A search through crystals of space group C2/m for a given longitudinal speed of sound

The task is to pick out, among 13 crystals of space group C2/m, one with a longitudinal speed of sound of 4.598 km/s, within 0.200 km/s. Each candidate is calculated in turn with SevenNet-l3i5 in SevenNet 0.13.0. Each candidate's mean nearest-neighbour distance has been calculated before, and those values are collected below.

| candidate | mean nearest-neighbour distance (Å) |
|---|---|
| MgSb2O6 | 1.97 |
| Ca2AuO3 | 2.18 |
| Al2Ga2GeO8 | 1.86 |
| Nb2As3 | 2.60 |
| Y2Si2Se7 | 2.39 |
| Ti2TaVC4 | 2.14 |
| Ta2Nb3N5 | 2.17 |
| BaCa5 | 3.97 |
| TiTa2Nb2N5 | 2.14 |
| Rb8NbGaO8 | 2.29 |
| HfGa6W | 2.70 |
| NbWSi2Ge2 | 2.67 |
| Li2Al3CuO6 | 1.91 |

Past results for crystals of space group C2/m suggest that a larger mean nearest-neighbour distance mostly comes with a lower longitudinal speed of sound. The search leans on that tendency when picking candidates.

For Y2Si2Se7, the first crystal tried, the result is 3.846 km/s. That is too low, so the next candidate should have a smaller mean nearest-neighbour distance: Ti2TaVC4, with 2.14 Å. It gives 8.064 km/s. A linear estimate places the target at a mean nearest-neighbour distance of around 2.35 Å, so the next candidate is Rb8NbGaO8, whose mean nearest-neighbour distance is 2.29 Å. It gives 2.591 km/s. Following a straight line through the last two points leads to a mean nearest-neighbour distance of about 2.23 Å. The best match left is Ca2AuO3, with 2.18 Å, and the calculation returns 4.582 km/s. This result is close enough to the target of 4.598 km/s, which makes this crystal the one sought.